**A crystal with the wanted effective electron mass among crystals that contain germanium**

Goal: among 13 crystals that contain germanium, find one with an effective electron mass of 0.331 mₑ (tolerance 0.030 mₑ). Each candidate is calculated separately in GPAW 26.7.0 at the r2SCAN level. Known band gap values for the candidates, from earlier calculations:

| candidate | structure | band gap (eV) |
|---|---|---|
| TiGeO4 | Cmmm | 1.68 |
| Si2GeO6 | C2/c | 4.47 |
| Ge4SnTe4Se | Cm | 0.56 |
| Mg2GeSnO6 | Cc | 2.75 |
| Cs2GeF6 | Fm-3m | 7.25 |
| Si5GeSn2 | Cmm2 | 0.40 |
| K2GeF6 | Fm-3m | 7.26 |
| ZrHfGe2O8 | I-4 | 4.70 |
| Si3Ge3N8 | Cc | 4.08 |
| ZrHfSiGeO8 | I-4 | 4.88 |
| Mg3Si2GeN6 | P31m | 1.47 |
| In2SiGeO7 | Cm | 3.16 |
| Zn2SiGeN4 | P2_1 | 3.23 |

For crystals that contain germanium, earlier results link a larger band gap with a larger effective electron mass in most cases. Candidates are picked with this in mind. First candidate: Cs2GeF6, with an effective electron mass of 0.615 mₑ. Since the value is too high, a crystal with a smaller band gap is chosen next. This is ZrHfSiGeO8, with 4.88 eV, and it gives 2.891 mₑ. The rule of thumb fails for ZrHfSiGeO8: its result lies further off. The band gap is only a rough guide. To bring the value down, Si5GeSn2 is chosen (band gap 0.40 eV, smaller). Result: 0.319 mₑ. This crystal fits the target, and the search ends after three runs.